This search targets a minimum direct gap of 0.82 eV, within 0.01 eV, for InCu7O4 (P2/m). The variable is the strain along [001] under uniaxial stress, and PBE calculations in GPAW supply each value. We restrict the runs to -3, -1.5, 0, +1.5 and +3 %, and no intermediate settings are computed.

At 0 %, the first calculation yields 0.73 eV. This is too low, and a single run does not show which way to go, so a second run follows at -3 %. It gives 0.82 eV. This meets the target of 0.82 eV within the tolerance, so no further runs are needed.